This search asks which of 12 crystals that contain yttrium has a density of 11.83 g/cm³ to within 0.30 g/cm³. Candidates are calculated one by one with PBEsol, using GPAW.

For guidance, the table below gives the known mean atomic mass of each candidate.

| candidate | structure | mean atomic mass (u) |
|---|---|---|
| LuYAgOs | F-43m | 140.5 |
| Y3TlSi | Pm-3m | 99.8 |
| LuYO3 | Pnma | 62.4 |
| YCoIr4 | Cmmm | 152.8 |
| YAlSe3 | Imma | 70.6 |
| YGaAg2H8 | I-4 | 31.9 |
| Li2YBiS4 | C2/m | 55.0 |
| Y4Cd3Hg | Im-3m | 111.7 |
| YZrHCl | R3m | 54.1 |
| Y2InAs3 | P-6m2 | 86.2 |
| LaYSc2O6 | R32 | 41.4 |
| Y2HfGeO7 | Cm | 49.2 |

The choice is guided by a trend seen in earlier results for crystals that contain yttrium: a higher mean atomic mass mostly means a higher density.

First we calculate Y2InAs3 and obtain 5.99 g/cm³. Since the value is too low, we move to YCoIr4, which has a higher mean atomic mass (152.8 u). The result is 15.81 g/cm³. A straight line through the last two points reaches the target at a mean atomic mass near 125.8 u. The best match left is Y4Cd3Hg, with a mean atomic mass of 111.7 u, which gives 7.45 g/cm³. A straight line through the last two results puts the target at a mean atomic mass of about 133.2 u. Of the crystals left, LuYAgOs comes nearest, at 140.5 u, and gives 11.71 g/cm³. So this is the crystal that matches the target of 11.83 g/cm³, and the search ends.